For ZnSe (zinc blende), the thickness of a film with (110) faces is changed until the ionisation energy is 5.669 eV, within 0.006 eV. All runs are done with PBEsol in Quantum ESPRESSO. Only the values 4, 8, 12 and 15.9 Å can be sampled in the calculations.

The search begins at 4 Å, which gives 5.786 eV. Run one used the outermost setting, and the value came out too high. The remaining settings are all on one side. The search moved to 8 Å. This run gave 5.697 eV.

The value moved toward the target but did not reach it. The next run goes further, to 12 Å. It gives 5.666 eV. This is within the tolerance of the target. The search ends here.